This page tracks a search among 13 crystals that contain lead. The goal is an elastic constant C13 of 22.75 GPa, give or take 2.00 GPa. Candidates are calculated one by one with r2SCAN+rVV10 in the unnamed code. We already have mean nearest-neighbour distances for all candidates from earlier calculations. They are listed below.

| candidate | mean nearest-neighbour distance (Å) |
|---|---|
| SiPbS4 (P-4m2) | 2.334 |
| CdPbI4 (R-3m) | 3.118 |
| PbAs2Te2Se2 (R-3m) | 2.854 |
| SnPb2I6 (P-3m1) | 3.219 |
| Pb3BPO3 (P6_3/mmc) | 2.035 |
| PbBr2 (P3m1) | 3.041 |
| RbPb2AsBr2 (P-6m2) | 3.175 |
| MgPbO3 (R3c) | 2.063 |
| WPbO4 (I4_1/a) | 1.921 |
| Pb3TeSeS (P3m1) | 3.058 |
| Pb3I5Br (P3m1) | 3.193 |
| CaPb3I8 (P-3m1) | 3.178 |
| PbI2 (P3m1) | 3.236 |

The choice is guided by earlier results for crystals that contain lead. They show that a larger mean nearest-neighbour distance mostly comes with a lower elastic constant C13. Candidate 1 is Pb3TeSeS. It gives 40.57 GPa. Since the value is too high, we look for a larger mean nearest-neighbour distance. PbI2 has 3.236 Å. It gives 9.12 GPa. A linear estimate from the last two points suggests a mean nearest-neighbour distance near 3.159 Å. The closest remaining crystal is RbPb2AsBr2, at 3.175 Å. The result is 23.10 GPa. This crystal meets the target of 22.75 GPa within the tolerance. We stop here, after three runs.